The question here is at which biaxial strain in the (001) plane the band gap of Al3InO6 (Cm) reaches 4.135 eV, within 0.005 eV. We answer it with r2SCAN calculations in VASP. The crystal structures had been relaxed with PBEsol before these calculations. We can run the calculation at -1.6, -0.8, 0, +0.8 and +1.6 %, and at no other setting.

A first run at +0.8 % yields 3.988 eV. The value is below the target. With only one point we cannot tell the direction, so we try +1.6 % next and get 3.910 eV.

The last two points, joined by a straight line, suggest about -0.71 %. We take the nearest available setting, -0.8 %, which gives 4.124 eV. The last step went the right way but not far enough, so we go on to -1.6 %. It gives 4.149 eV. No setting reaches the target of 4.135 eV within the tolerance. The neighbouring settings -1.6 % and -0.8 % give results on either side of it, but neither is close enough. The closest is -0.8 %, with 4.124 eV. A straight line between the two results reaches the target at about -1.15 %.